For Ba2TiSnO6 (Fm-3m), the strain along [110] under uniaxial stress giving a mean nearest-neighbour distance of 2.1543 Å, with a tolerance of 0.0020 Å, was searched for. The calculations were carried out at the PET-MAD-S 1.6 level using UPET. The accessible settings are restricted to -3, -2, -1 and 0 %, and no runs are possible at any other value.

The search was started at 0 %. The result was 2.1697 Å. So far the result is too high. It is known that stretching a crystal usually moves its atoms apart. Accordingly, -1 % is chosen as the next setting, and 2.1602 Å is obtained. The last two results, joined by a straight line, place the target at about -1.6 %. At -2 %, the nearest setting available, 2.1509 Å was obtained. The target of 2.1543 Å is bracketed by the results for -2 % and -1 %, two neighbouring settings, yet it is not met within the tolerance by either. Of the two, -2 % comes closest, with 2.1509 Å. If a straight line is drawn between the results, the target is reached at about -1.6 %.